Calculations with GPAW, using HSE06@PBE, are employed to determine the strain along [110] under uniaxial stress at which the minimum direct gap of CdPbF4 (P4/mmm) equals 5.028 eV to within 0.006 eV. All structures had been relaxed beforehand at the PBE level. Calculations are, however, available only at -1.5, 0, +1.5 and +3 %, so the answer must be drawn from these settings alone.

Starting at 0 %, one obtains 5.075 eV. As the value is above the target and the direction is not yet known, a second point is taken at -1.5 %, giving 5.098 eV.

Drawing a straight line through the two most recent results, one expects the target at roughly +3.1 %. At +3 %, the nearest available setting, the value is 5.016 eV. With the target enclosed by the runs at 0 % and +3 %, the calculation is repeated at +1.5 %, which gives 5.048 eV. No setting meets the requirement. The target of 5.028 eV lies between the results for +1.5 % and +3 %, which are neighbouring settings, but neither result is within the tolerance. The closer of the two is +3 %, with 5.016 eV. Linear interpolation between them reaches the target at about +2.4 %.